Goal: find the strain along a shortest lattice vector under uniaxial stress that brings the work function of TaNbPdS6 (single layer) to 5.811 eV, give or take 0.010 eV. Method: PBEsol, code: CP2K. The setup allows runs at 0, +1.5, +3 and +6 % and at nothing in between.

Starting point: 0 %, which gives 5.753 eV. With the first run at an end of the range and its value too low, there is just one side left to search. Next in line is +3 %, giving 5.847 eV. From the last two runs, a straight line predicts the target at roughly +1.9 %. The nearest setting on offer is +1.5 %. It yields 5.792 eV. Between the neighbouring settings +1.5 % and +3 % the result passes through 5.811 eV, but neither run lands within the tolerance. The nearest is +1.5 % with 5.792 eV. A straight line between the two results puts the crossing at about +2.0 %. No setting is found.